# Search over share of Co replaced by Ru for a set density of states near the Fermi level of Co3Ni2Si10 (Immm)

The question is which share of Co replaced by Ru brings the density of states near the Fermi level of Co3Ni2Si10 (Immm) to 0.299 states/eV per atom, within 0.009 states/eV per atom. Calculations with PBE in Quantum ESPRESSO answer it. The set of possible settings is limited to 0, 33.3, 66.7 and 100 %.

Run one is at 100 %. It gives 0.409 states/eV per atom.

The first setting lay at the edge of the range. The resulting value was too high. The search could only continue in one direction. It continued with 33.3 %. The value there is 0.302 states/eV per atom.

This is within the tolerance. The search ends.